The target is a minimum direct gap of 1.294 eV for MgSb2O6 (P4_2/mnm), with a tolerance of 0.020 eV. The setting to be varied is the biaxial strain in the (001) plane. All runs use revPBE+D3(BJ) in Quantum ESPRESSO 7.5. A prior relaxation with PBE provided the crystal structures. Only the settings -1.5, 0, +1.5 and +3 % can be computed. Values between them are not available.

The first run, at 0 %, gives 1.172 eV. The value is too low, but one run gives no direction. A further run at +3 % is needed. It yields 0.938 eV. On a linear estimate, the target lies at about -1.6 %. The nearest setting we can use is -1.5 %. There the value is 1.300 eV. The result is close enough to 1.294 eV. The search is complete after three runs.